Matching a wanted effective electron mass within crystals that contain tantalum: a computational search

Among 10 crystals that contain tantalum, we look for an effective electron mass of 2.86 mₑ, allowing 0.08 mₑ. Candidates are calculated one after another with r2SCAN in GPAW 26.7.0. Earlier calculations give the band gap of each candidate, listed below.

```
candidate        band gap (eV)
Ta3NbN4O4 (Cm)             2.4
TaCu3S4 (P-43m)            2.1
TaAgN2 (R-3m)              1.2
TaSn2BiO6 (R-3)            2.2
YTaNi2Sn2 (R3m)            0.4
KTaO3 (R-3)                5.0
ScTaO4 (I-4m2)             3.2
YTaPb2O6 (Pmm2)            2.5
Na2TaNbS6 (R3)             1.2
LaScTa2O8 (P2)             4.5
```

Among crystals that contain tantalum, a larger band gap has mostly gone with a larger effective electron mass in earlier results. We use this to pick candidates. The first candidate is Na2TaNbS6, with an effective electron mass of 0.55 mₑ. The result is below the target. Next is KTaO3, with a larger band gap of 5.0 eV, giving 2.89 mₑ. This crystal fits the search, and no further candidates need to be checked.